Screening point defects in crystals that contain zinc by change in volume per atom

The question here is which of 12 point defects in crystals that contain zinc has a change in volume per atom of −1.44 %, within 0.20 %. The change in volume per atom is calculated one candidate at a time with LDA in SIESTA 5.4.2.

The table below lists the distance to the site's neighbours of each candidate, taken from earlier calculations.

| candidate | crystal structure | defect | mean distance to neighbours (Å) |
|---|---|---|---|
| Mg5ZnO6 | P2/m | 8.33% N | 2.10 |
| ZnIn4CdO8 | F-43m | 6.25% N | 2.15 |
| Mg3ZnCd2Se6 | Cm | 5.56% P | 2.47 |
| MgZnO2 | P3m1 | 16.7% Al | 1.87 |
| ZnS | R3m | 5% C | 1.98 |
| Na2MgZnAs2 | P-4m2 | Ag-doped, −2% biaxial strain in the (001) plane, cell of 24 atoms | 2.80 |
| Zn3HgSe2S2 | Amm2 | 25% Sb | 2.56 |
| MgZnSe2 | P3m1 | 16.7% Sb | 2.75 |
| ZnTe | wurtzite | Ge-doped, cell of 36 atoms | 2.41 |
| Zn3CdSe2S2 | P3m1 | 16.7% In | 2.71 |
| Zn4SeS3 | Pm | 8.33% Cl | 2.48 |
| ZnCdTe2 | P-4m2 | 12.5% Bi | 3.02 |

The choice of candidates was guided by a trend seen in earlier results for point defects in crystals that contain zinc: those with a larger distance to the site's neighbours mostly have a larger change in volume per atom.

Ag-doped Na2MgZnAs2 is calculated first, with a result of 0.96 %. Since the result is above the target, a crystal with a smaller distance to the site's neighbours is chosen next. This is Ge-doped ZnTe, whose distance to the site's neighbours is 2.41 Å, and it gives −1.40 %. This result is close enough to the target of −1.44 %, so the search ends with this crystal after two runs.